A crystal with an effective hole mass of 1.68 mₑ, within 0.08 mₑ, was searched for among 10 crystals that contain carbon. To this end, the effective hole mass was computed with Quantum ESPRESSO, using LDA, for one candidate at a time. Prior to these calculations, all structures were relaxed at the PBEsol level.

Earlier calculations provide the minimum direct gap for every candidate. These values are given below.

| candidate | structure | minimum direct gap (eV) |
|---|---|---|
| SrCN2 | R-3m | 3.949 |
| NaCNO | R3m | 4.355 |
| B2CS | R3m | 2.789 |
| LiBC | P6_3/mmc | 1.330 |
| ZnCO3 | R-3c | 4.550 |
| CO2 | P4_12_12 | 6.621 |
| SnCO4 | C2 | 1.873 |
| Si2SnC3 | Cmc2_1 | 2.489 |
| HfSiC2 | P6_3mc | 1.049 |
| ZrSn3C4 | P-43m | 2.062 |

Candidates were selected with the help of earlier results for crystals that contain carbon, which show that a larger minimum direct gap mostly coincides with a larger effective hole mass.

For B2CS, the first candidate, the effective hole mass was calculated as 0.41 mₑ.

This result is too low, so a crystal with a larger minimum direct gap was chosen next: ZnCO3, whose minimum direct gap is 4.550 eV. It gave 1.65 mₑ.

With this value, the crystal sought was found, and no further candidates were examined.